The question was which of 13 crystals that contain gallium has a mean nearest-neighbour distance of 2.38 Å, to within 0.03 Å. I calculated the mean nearest-neighbour distance for one candidate at a time with r2SCAN+SOC in the unnamed plane-wave code. For guidance, the table below gives the known mean atomic mass of each candidate.

| candidate | structure | mean atomic mass (u) |
|---|---|---|
| Mg2GaAgTe4 | I-42m | 92 |
| GaMo3 | Pm-3n | 89 |
| Ga3In2Sb5 | C2 | 105 |
| GaN | rock salt | 42 |
| GaN | wurtzite | 42 |
| GaAs | rock salt | 72 |
| GaInBiAs | R3m | 117 |
| VGa | Cmcm | 60 |
| Ga3InBAs5 | R3m | 71 |
| GaAlN2 | P4/mmm | 31 |
| NaGaSnS4 | I-4 | 49 |
| CaLiGa | P-6m2 | 39 |
| ZnGaCuIr | I-4m2 | 98 |

For crystals that contain gallium, previous results suggest that where the mean atomic mass is higher, the mean nearest-neighbour distance is mostly larger too. I let that guide the search.

The first candidate was Mg2GaAgTe4, with a mean nearest-neighbour distance of 2.70 Å. That is too high, so the next candidate had a lower mean atomic mass: VGa, at 60 u. It gave 2.53 Å. A linear estimate from the last two points suggests a mean atomic mass of roughly 32 u. The closest remaining candidate is GaAlN2 at 31 u, which gave 2.07 Å. Drawing a straight line through the two latest results gives about 51 u for the mean atomic mass. NaGaSnS4, at 49 u, is the nearest of the remaining crystals, and its result was 2.37 Å. This crystal fits the target, so no further candidates needed checking.